Which of 11 single layers has an electron affinity of 5.11 eV, within 0.09 eV? The electron affinity is calculated with r2SCAN+D3(BJ) in GPAW, one candidate at a time. Earlier calculations provide the band gap for each candidate, as listed in the table.

| candidate | band gap (eV) |
|---|---|
| Al2GaTe3 | 2.010 |
| GaIn5Te3Se3 | 1.902 |
| GeAsSe | 2.253 |
| Hf3Te2Se3S | 0.340 |
| Zr2PtSnS8 | 1.219 |
| ZrHf3Se3S5 | 1.068 |
| HfSnSe2S2 | 0.300 |
| AgSbP2Se6 | 1.622 |
| W3MoS8 | 1.884 |
| ZrSn3Se8 | 0.555 |
| InS | 2.332 |

Among single layers, earlier results link a larger band gap to a smaller electron affinity in most cases. This guides the search.

Al2GaTe3 is calculated first. It gives 3.17 eV.

Since the result is too low, ZrSn3Se8 comes next. Its band gap of 0.555 eV is smaller. The calculation gives 5.80 eV.

From the last two results, a linear estimate gives a band gap of about 0.937 eV. Among the remaining crystals, ZrHf3Se3S5 is nearest, at 1.068 eV. The calculation gives 5.17 eV.

This is the crystal that was looked for. The search took three runs.